I looked for a crystal among 12 crystals that contain zinc whose transverse speed of sound is 1.89 km/s to within 0.07 km/s, computing one at a time with MACE-MPA-0 in MACE. Each candidate's mean nearest-neighbour distance, from earlier calculations:

| candidate | structure | mean nearest-neighbour distance (Å) |
|---|---|---|
| ZnCd2Te3 | P3m1 | 2.785 |
| Ta2ZnCdO7 | Imma | 2.041 |
| ZnSn2PbO6 | R3 | 2.126 |
| Mg2ZnCdTe4 | R3m | 2.779 |
| ZnCd3O4 | P-43m | 2.093 |
| Zn3Al2SnO8 | Cm | 1.947 |
| HfZnO3 | R-3 | 2.050 |
| ZnCoCu4Pb2Se8 | Amm2 | 2.444 |
| Zn2Hg2SeS3 | P3m1 | 2.471 |
| ZnSiO3 | Imm2 | 1.859 |
| MgZn5TeS5 | P3m1 | 2.398 |
| MgZnHg2Se4 | Pmm2 | 2.607 |

Earlier results for crystals that contain zinc show that a larger mean nearest-neighbour distance mostly goes with a lower transverse speed of sound, which guides the choice here.

ZnSiO3 goes first and gives a transverse speed of sound of 4.29 km/s. Too high. A larger mean nearest-neighbour distance should help, so Mg2ZnCdTe4 (2.779 Å) comes next and yields 1.72 km/s. Too low. A smaller mean nearest-neighbour distance should help, so the next candidate is MgZnHg2Se4, with a mean nearest-neighbour distance of 2.607 Å. It gives 1.62 km/s. The result of MgZnHg2Se4 moved away from the target, so the mean nearest-neighbour distance is only part of the picture. As the value fell short of the target, Zn2Hg2SeS3, whose mean nearest-neighbour distance is smaller at 2.471 Å, was calculated next and gave 1.82 km/s. That is the one, so no further candidates need to be checked.